A crystal is sought among 14 films that contain iodine whose electron affinity lies within 0.10 eV of 4.75 eV. The candidates are calculated in turn with HSE06@PBE, run in GPAW. All calculations used structures previously relaxed with PBE. Earlier calculations have already determined the band gap of each candidate. These values are listed here.

| candidate | crystal structure | film | band gap (eV) |
|---|---|---|---|
| BiSI(010) | Pnma | 8.3 Å | 2.88 |
| LiI(110) | rock salt | 10.6 Å | 4.47 |
| Cs2IF(11-20) | R-3m | 4.8 Å | 4.46 |
| Li5H2I3(110) | – | 11 Å, H at the surface | 3.49 |
| Mg2AsI(11-20) | R3m | 4.5 Å | 2.58 |
| CsInI2(10-10) | P-3m1 | 4.5 Å | 3.01 |
| Li4IN(11-20) | R-3m | 5.8 Å | 2.69 |
| Cs2SnI4Br2(101) | I4/mmm | 6.8 Å | 1.60 |
| CaIF(11-20) | P6_3/mmc | 11.0 Å | 4.72 |
| BaI2(010) | Pnma | 10.9 Å | 5.08 |
| Li4ICl3(10-10) | – | 14 Å, I at the surface | 4.34 |
| KNa2I3(001) | – | 11 Å, Na at the surface | 4.24 |
| Li5I3Cl2(110) | – | 11 Å, Cl at the surface | 3.77 |
| Cs2SnI6(111) | Fm-3m | 7.0 Å | 1.45 |

For films that contain iodine, earlier results suggest that a larger band gap usually comes with a smaller electron affinity, so the choice follows that trend.

The search begins with KNa2I3(001), and the result is 2.54 eV.

The value is too low. Moving to a smaller band gap, we calculate Mg2AsI(11-20), whose band gap is 2.58 eV, and obtain 3.13 eV.

The result is below the target. The next candidate should have a smaller band gap, and Cs2SnI6(111) (band gap 1.45 eV) gives 4.96 eV.

Joining the last two results by a straight line gives a band gap of about 1.58 eV for the target. Among those left, Cs2SnI4Br2(101) is closest, at 1.60 eV, and it gives 4.76 eV.

This matches the target of 4.75 eV within the tolerance. The crystal sought has been found.